The question here is which thickness of a film with (11-20) faces brings the work function of Ti (P6/mmm) to 3.753 eV, within 0.002 eV. We answer it with PBE calculations in SIESTA 5.4.2. For the geometry, an earlier relaxation with PBEsol was used. Runs are possible at 4.5, 6.8, 9 and 11.3 Å, and at no other settings.

The first run, at 9 Å, gives 3.758 eV.

That is too high, and a single run does not show which way to go, so the next run is at 6.8 Å. It gives 3.753 eV.

This is close enough to the target of 3.753 eV, and the search stops.